SiO2 (I-42d): finding the right strain along [001] under uniaxial stress for a target band gap

What strain along [001] under uniaxial stress puts the band gap of SiO2 (I-42d) at 8.397 eV? Within 0.005 eV is good enough. We try settings one by one with PBE0@PBE in GPAW. Before these runs, the structures had already been relaxed, using PBEsol. The choices are -2, -1, 0, +1 and +2 %. Those are the only settings we can run.

First run: +2 %. Result: 8.343 eV.

Too low at the extreme setting. So we can drop that end and look only the other way. 0 % is next. The result is 8.396 eV. That is inside the tolerance. We end the search after two runs.